Using VASP 6.6.1 with PBEsol, runs at several values of the biaxial strain in the (0001) plane are made until the band gap of La2ScAlO6 (R-3) is within 0.01 eV of 4.10 eV. Before these calculations, all structures had been relaxed with PBE. Runs are available only at the following settings: -0.8, 0, +0.8 and +1.6 %.

The first run, at 0 %, gives 4.31 eV.
The value is above the target, and a single run cannot tell the direction. A second run at +1.6 % gives 4.10 eV.
The result lies within the tolerance, and the search is finished.